Searching crystals of two elements for a target density

Using PBE+D4 in CP2K 2026.2, we look through 13 crystals of two elements one by one for a density of 2.485 g/cm³, within 0.200 g/cm³.

Below, each candidate is listed with its known mean atomic mass.

```
candidate    structure  mean atomic mass (u)
AgP2            P2_1/c                 56.61
MgAl3             Cmmm                 26.31
BaCl2            P-62m                 69.41
Sb2S3             C2/m                 67.94
CaF2            rutile                 26.02
CdTe          wurtzite                120.00
CdAg2           I4/mmm                109.38
ZnCu              R-3m                 64.46
MgAg         CsCl type                 66.09
CdS5            Pmn2_1                 45.45
ZnTe               R3m                 96.49
BiSe3              R3m                111.47
GaP        zinc blende                 50.35
```

For crystals of two elements, previous results suggest that the density is usually higher when the mean atomic mass is higher. This steers the search.

We start with GaP, which gives 4.143 g/cm³.

Since the value is too high, a crystal with a lower mean atomic mass comes next. That is MgAl3, at 26.31 u, and it yields 2.523 g/cm³.

That makes this the crystal we were after, and the search is complete.